Picking a crystal by volume per atom among crystals that contain titanium

Here's a search through 12 crystals that contain titanium for a volume per atom of 15.21 Å³ (tolerance 0.60 Å³). Each volume per atom is a PBE calculation in the unnamed code, done one candidate at a time. The mean atomic mass is already known for every candidate:

\begin{tabular}{lrr}
\hline
candidate & structure & mean atomic mass (u) \\
\hline
TiTa7 & Cmmm & 164.31 \\
ZrTiSi4 & Amm2 & 41.91 \\
Mg3TiCu4 & P4/mmm & 46.87 \\
LiTiH3 & I4/mcm & 11.57 \\
Ti2Br3 & P-3m1 & 67.09 \\
TiC & P-6m2 & 29.94 \\
TiCoH3 & cubic perovskite & 21.96 \\
Cs4Ti & P6/mmm & 115.90 \\
TiAs3 & Cu3Au type & 68.16 \\
Ti2P2Te & Cmmm & 57.06 \\
Ti4C3 & Pm-3m & 32.50 \\
Ti2BeAlB & P3m1 & 28.51 \\
\hline
\end{tabular}

What helps here is that, in earlier results for crystals that contain titanium, a higher mean atomic mass has mostly come with a larger volume per atom. So the mean atomic mass can guide which one to check.

The first calculation is for Cs4Ti. It gives 88.88 Å³. Since the result is above the target, I picked a crystal with a lower mean atomic mass, LiTiH3 with 11.57 u, and got 8.79 Å³. Going by a straight line through the last two results, the target sits at roughly 19.93 u in mean atomic mass. Next is TiCoH3 (21.96 u), the closest match left, at 6.80 Å³. TiCoH3 went in the opposite direction to what the mean atomic mass suggested, so the mean atomic mass is only a rough guide. Since the result is below the target, I picked a crystal with a higher mean atomic mass, ZrTiSi4 with 41.91 u, and got 15.59 Å³. It's within the tolerance, so this is the one. Total: four runs.